Sought here is a crystal among 13 films that contain sulfur with an ionisation energy of 5.749 eV, within 0.070 eV. Values come from HSE06 in VASP 6.6.1, one candidate at a time. Before the calculations, each structure was relaxed with PBE.

The band gap of each candidate is known from earlier calculations, as listed below.

```
candidate         crystal structure    film  band gap (eV)
Cd2SeS(11-20)                   R3m   8.6 Å            2.4
BaZrS3(100)                    Pnma  10.8 Å            1.8
Pb3TeSeS(11-20)                P3m1   4.4 Å            2.2
Pb5TeS4(010)                   C2/m   6.5 Å            0.7
Cd2HgSeS2(11-20)               P3m1   4.3 Å            2.6
MgCdS2(11-20)                  P3m1   4.1 Å            3.9
LaCuSO(11-20)                 P-6m2   8.0 Å            2.8
Hg3TeSeS(11-20)                P3m1   8.9 Å            1.3
Hg2SeS(10-10)                P6_3mc   3.8 Å            1.3
ZnHgSeS(11-20)                 P3m1   6.2 Å            2.5
NaBiS2(11-20)                  R-3m   6.1 Å            1.0
Zn3Te2S(100)                  I-4m2   6.3 Å            2.3
ZnAlInS4(11-20)                 R3m   7.9 Å            2.5
```

The choice is guided by earlier results for films that contain sulfur: where the band gap is larger, the ionisation energy is mostly higher too.

With ZnAlInS4(11-20) as the starting point, the result is 6.459 eV. Above target, so the search moves to a smaller band gap: BaZrS3(100) at 1.8 eV gives 6.342 eV. That is too high, so a crystal with a smaller band gap is next: Hg3TeSeS(11-20), whose band gap is 1.3 eV. It gives 5.781 eV. With a result matching 5.749 eV, this crystal is the one looked for. It took three runs.